**Searching among crystals that contain sulfur for a given band gap**

Which of 11 crystals that contain sulfur has a band gap of 2.3 eV, to within 0.1 eV? The band gap is calculated with PBE+U in Quantum ESPRESSO, one candidate at a time. It should be borne in mind that the atomic positions and cell shapes come from a prior relaxation with PBEsol.

We start from the following table, which gives the known mean atomic mass of each candidate.

```
candidate,structure,mean atomic mass (u)
Cd2SeSO8,Amm2,39
MnCd2S3,Imm2,63
FeSeS,P2_12_12,56
Zn2SeS,P-4m2,60
Zn2Cd2SeS3,P3m1,66
FeSeS,P2/m,56
Zn4Se3S,P-43m,66
Zn4SeS3,P-43m,55
ZnS,zinc blende,49
FeS2,Pnnm,40
ZnCdHgS3,P3m1,79
```

In earlier results for crystals that contain sulfur, those with a higher mean atomic mass have mostly had a smaller band gap, so we choose candidates with this in mind. The search opens with FeSeS (P2_12_12), which gives 0.9 eV. That is too low, so we turn to a crystal with a lower mean atomic mass: Cd2SeSO8, whose mean atomic mass is 39 u. It gives 2.3 eV. With this result we have found the crystal sought, and the search ends.